Among 14 crystals of space group Pmmm, I looked for one with a mean nearest-neighbour distance of 2.369 Å, within 0.030 Å. I calculated the mean nearest-neighbour distance with PBE in VASP 6.6.1, one candidate at a time.

I already had the mean atomic mass of each candidate. The list follows.

| candidate | mean atomic mass (u) |
|---|---|
| SrFeSO | 47.88 |
| Cs2Pb2I3Br3 | 130.06 |
| Hf3Ti5N8 | 55.43 |
| Hf2RuWN4 | 87.24 |
| Hf3Ti2Ta3 | 146.76 |
| Cu3Pt3Si2 | 104.01 |
| Zn2NiPt | 96.13 |
| ZrMoO4F2 | 36.15 |
| SnPb3F10 | 66.45 |
| Ta4Si3Ge | 110.09 |
| TiTa2NbAl12 | 51.65 |
| Ta2ZnPb | 158.62 |
| Ta2Co3Ru3 | 105.24 |
| Sc3InN4 | 38.21 |

I chose candidates using a trend from earlier results for crystals of space group Pmmm. Within this group, a higher mean atomic mass is mostly accompanied by a larger mean nearest-neighbour distance.

The search began with Cs2Pb2I3Br3, which gave a mean nearest-neighbour distance of 3.320 Å. To bring the value down, I turned to a crystal with a lower mean atomic mass. That was ZrMoO4F2, at 36.15 u, which gave 1.932 Å. A straight line through the last two results puts the target at a mean atomic mass of about 65.72 u. Of the candidates left, SnPb3F10 comes nearest with 66.45 u, and it gave 2.354 Å. Since this result is within the tolerance, I stopped here. This is the crystal the search was for.